# Screening crystals of space group I-4m2 that contain sulfur by density

Here the search runs over 15 crystals of space group I-4m2 that contain sulfur. The aim is a density of 5.121 g/cm³, within 0.200 g/cm³, and each candidate is calculated separately with PBEsol in Quantum ESPRESSO. Before any calculation, we have the mean atomic mass of each candidate, as listed below.

| candidate | mean atomic mass (u) |
|---|---|
| Pb5SeS4 | 124.3 |
| Cd5SeS4 | 76.9 |
| Be5SeS4 | 25.2 |
| Sc2GeS4 | 41.5 |
| MgScS2I | 52.1 |
| Zn5SeS4 | 53.4 |
| Cd5TeSe2S2 | 91.2 |
| Mg2CdS3 | 42.9 |
| ZnPb2SeS2 | 103.8 |
| Zn2HgSe2S | 86.9 |
| Mg2Cd3TeS4 | 64.2 |
| La2TeSO | 90.7 |
| TiSeSN2 | 37.4 |
| HfSeSN2 | 63.5 |
| Hg3SeS2 | 124.1 |

For crystals of space group I-4m2 that contain sulfur, previous results indicate that the mean atomic mass and the density tend to rise together, those with a higher mean atomic mass mostly having a higher density. We use this to pick candidates. The search starts with TiSeSN2. Its density is 4.416 g/cm³. The result lies below the target. We therefore turn to a crystal with a higher mean atomic mass, namely MgScS2I (52.1 u), and obtain 3.299 g/cm³. Against expectation, MgScS2I ends up further from the target. The mean atomic mass is a guide, not a law, and the search continues. To bring the value up, we move to a higher mean atomic mass and take La2TeSO, at 90.7 u. The calculation gives 5.901 g/cm³. A straight line through the last two results puts the target at a mean atomic mass of about 79.1 u. Of the remaining candidates, Cd5SeS4 comes nearest, at 76.9 u, and it gives 5.013 g/cm³. With this, the crystal that matches the target of 5.121 g/cm³ has been found.